**Step by step: screening point defects in crystals that contain scandium for their maximum gap near the Fermi level**

Here we search 13 point defects in crystals that contain scandium for one with a maximum gap near the Fermi level of 0.747 eV, with a tolerance of 0.100 eV. Each step is a PBEsol calculation in Quantum ESPRESSO 7.5 for a single candidate. Before we start, it helps to look at the distance to the site's neighbours of each candidate, which is known from earlier calculations.

| candidate | crystal structure | defect | mean distance to neighbours (Å) |
|---|---|---|---|
| YSc3InN5 | I4mm | Ba-doped, cell of 50 atoms | 2.55 |
| YSc2In2N5 | R3m | 16.7% Ti | 2.16 |
| ScAl3N4 | P3m1 | Si-doped, cell of 32 atoms | 1.80 |
| Sc3InN4 | R-3m | S-doped, cell of 32 atoms | 2.45 |
| Sc2GaInN4 | P3m1 | Sn-doped, cell of 32 atoms | 2.15 |
| ScAl2GaN4 | P3m1 | Si-doped, cell of 32 atoms | 1.80 |
| ScAlO3 | R32 | Ga-doped, cell of 40 atoms | 2.02 |
| ScGa2InO6 | P-3m1 | Al-doped, cell of 30 atoms | 1.87 |
| ScAlGa2N4 | P-42m | Sn-doped, cell of 32 atoms | 2.11 |
| Sc2GaN3 | P-3m1 | Zr-doped, cell of 24 atoms | 2.21 |
| YScInN3 | Cm | C-doped, cell of 24 atoms | 2.35 |
| ScN | zinc blende | 6.25% Mg | 2.14 |
| ScAlGa2O6 | R3 | 16.7% N | 2.04 |

Among point defects in crystals that contain scandium, earlier results show that the maximum gap near the Fermi level is mostly smaller when the distance to the site's neighbours is larger. This guides our choice of candidate.

Starting with Si-doped ScAl3N4, we get a maximum gap near the Fermi level of 3.127 eV.

The result is above the target. Following the rule of thumb, we move to a larger distance to the site's neighbours and choose YSc2In2N5 with 16.7% Ti (2.16 Å), which gives 1.057 eV.

A linear estimate from the last two results suggests a distance to the site's neighbours of about 2.21 Å. Among the crystals still left, Zr-doped Sc2GaN3 is nearest, at 2.21 Å. Its result is 0.609 eV.

The search is now finished, and it has not found the crystal we were after. From the rule behind the search and the values computed so far, the distance to the site's neighbours should fall between 2.16 Å and 2.21 Å. Checking the remaining candidates shows that none of them is in this range. The nearest result came from Zr-doped Sc2GaN3, at 0.609 eV.